### Crystals of space group Cm screened for a given formation energy

Among 14 crystals of space group Cm, we looked for a crystal with a formation energy of −0.4110 eV/atom, within 0.0300 eV/atom. Each candidate was calculated separately with PBE+D3(BJ) in GPAW. Before the search began, we collected the volume per atom of each candidate from earlier calculations, as shown in the table.

| candidate | volume per atom (Å³) |
|---|---|
| W2MoSeS5 | 17.71 |
| Al2Ga3As3P2 | 21.98 |
| W2MoS6 | 17.29 |
| Ga2In4Se5S | 26.96 |
| NbWSe3S | 19.60 |
| Al2Ga3P5 | 20.52 |
| Mo4Se7S | 19.38 |
| Ti2TeSe2S | 21.26 |
| W4TeS7 | 18.41 |
| HfTiSe2S2 | 21.24 |
| SnSeS | 24.02 |
| Mo2SeS3 | 17.87 |
| W3SeS5 | 17.80 |
| In6Te2Se3S | 30.74 |

Earlier results for crystals of space group Cm showed that those with a larger volume per atom mostly had a higher formation energy, and this guided the choice of candidates. The search began with HfTiSe2S2. Its formation energy was calculated as −1.3790 eV/atom. Because the last result was too low, In6Te2Se3S, with a larger volume per atom of 30.74 Å³, was calculated next and gave −0.4213 eV/atom. That result matched −0.4110 eV/atom within the tolerance, so the search stopped after two runs.